## Finding the pressure that gives PbTiO3 (P4mm) its wanted density

Calculations with PBEsol in VASP tell us at which pressure the density of PbTiO3 (P4mm) equals 8.37 g/cm³ within 0.04 g/cm³. Only the settings 0, 4, 8 and 12 GPa are available for a run, and the search stays within them.

We start at 0 GPa and obtain 8.00 g/cm³. At this point the value is too low. The next run uses 8 GPa, because pressure raises the density, and it gives 8.60 g/cm³. A straight line through the last two runs reaches the target at about 4.9 GPa. The nearest available setting is 4 GPa, and it gives 8.37 g/cm³. The result falls within the tolerance, which completes the search.